The aim is to find, among 11 crystals of four elements, one with a formation energy of -2.2408 eV/atom within 0.1000 eV/atom. Candidates are calculated one by one using PBEsol in VASP. For reference, the table below lists the mean nearest-neighbour distance of every candidate, taken from earlier calculations.

| candidate | structure | mean nearest-neighbour distance (Å) |
|---|---|---|
| BaZrB2O6 | R-3 | 1.59 |
| Hf2SiGeO8 | Immm | 1.87 |
| Mn8Co4Si3Ge | P-43m | 2.40 |
| ZrVTeS7 | P1 | 2.30 |
| MnTl4SnF12 | R-3m | 2.14 |
| Sc2GaPt8Sb | R3m | 2.70 |
| Al2GaIn2P5 | C2 | 2.40 |
| ZnCdHg4Se6 | Cm | 2.56 |
| K2YTe2F | Cmmm | 2.81 |
| Cd3Au9Sn2Pb | R3 | 2.77 |
| Mg2HgTe2S | P3m1 | 2.66 |

The search draws on a trend seen in earlier results for crystals of four elements, where a larger mean nearest-neighbour distance mostly comes with a higher formation energy. The search starts with ZnCdHg4Se6. Its formation energy comes out at -0.3280 eV/atom. Since the value is too high, Hf2SiGeO8 is tried next because of its smaller mean nearest-neighbour distance of 1.87 Å. Its result is -2.8529 eV/atom. Drawing a straight line through the two most recent results points to a mean nearest-neighbour distance near 2.04 Å. We therefore try MnTl4SnF12 (2.14 Å) and obtain -2.1907 eV/atom. That matches the target within the tolerance, and the search stops.